The question was which of 8 films that contain zinc had an ionisation energy of 5.21 eV, within 0.04 eV. The ionisation energy was calculated for one candidate at a time with PBEsol in VASP. The mean nearest-neighbour distance of each candidate, known from earlier calculations, was as follows.

| candidate | crystal structure | film | mean nearest-neighbour distance (Å) |
|---|---|---|---|
| Zn3Se2S(100) | Cmc2_1 | 11.7 Å | 2.3448 |
| ScZnInO4(11-20) | R3m | 8.5 Å | 1.9907 |
| ZnCdO2(11-20) | R3m | 6.7 Å | 1.9598 |
| MgZn3O4(010) | Cm | 8.1 Å | 1.9206 |
| Zn2GeSn2O8(100) | C2/m | 5.2 Å | 1.9297 |
| ZnTe(10-10) | wurtzite | 7.4 Å | 2.5623 |
| Mg2Zn2SeS3(11-20) | P3m1 | 3.9 Å | 2.3159 |
| Mg2Zn2Te3S(010) | Cm | 4.3 Å | 2.4408 |

In earlier results for films that contain zinc, those with a larger mean nearest-neighbour distance tended to have a lower ionisation energy. Candidates were chosen with this in mind. The search began with ScZnInO4(11-20), which gave 5.38 eV. The value lay above the target, so Mg2Zn2SeS3(11-20), with a larger mean nearest-neighbour distance (2.3159 Å), followed. It gave 6.29 eV. The value for Mg2Zn2SeS3(11-20) ran against the rule of thumb. The mean nearest-neighbour distance was therefore not the only factor. To bring the value down, Mg2Zn2Te3S(010) was calculated next, its mean nearest-neighbour distance being 2.4408 Å and thus larger. The result was 5.82 eV. Since the value exceeded the target, the next candidate was ZnTe(10-10), with a larger mean nearest-neighbour distance of 2.5623 Å. Its result was 5.21 eV. The search ended here, since this was the crystal that had been sought.